**Finding a target minimum direct gap among crystals that contain nitrogen**

Target: a minimum direct gap of 2.32 eV ± 0.08 eV, among 9 crystals that contain nitrogen. Each minimum direct gap is calculated individually with G0W0@PBE in VASP. Structures come from an earlier relaxation with PBEsol.

The mean atomic mass is available for each candidate beforehand:

| candidate | structure | mean atomic mass (u) |
|---|---|---|
| Sc2GaInN4 | P2/m | 41.31 |
| Li4NF | I4_1/a | 10.13 |
| Y2ScInN4 | P2/m | 49.20 |
| AlB2PN2 | I-4m2 | 17.93 |
| Sr3PN | Pm-3m | 61.57 |
| KMgScN2 | P-4m2 | 27.27 |
| CaMg2N2 | P-3m1 | 23.34 |
| NbNO | I4_1md | 40.97 |
| Sc3AlIn2N6 | P3m1 | 39.63 |

Among crystals that contain nitrogen, a higher mean atomic mass has mostly gone with a smaller minimum direct gap in earlier results. The search uses this to pick candidates. The search begins with Y2ScInN4, whose minimum direct gap is 1.47 eV. The result is below the target. We move to a lower mean atomic mass and try Sc3AlIn2N6 (39.63 u), which gives 2.32 eV. This is within tolerance: Sc3AlIn2N6 gives 2.32 eV for a target of 2.32 eV, after two runs.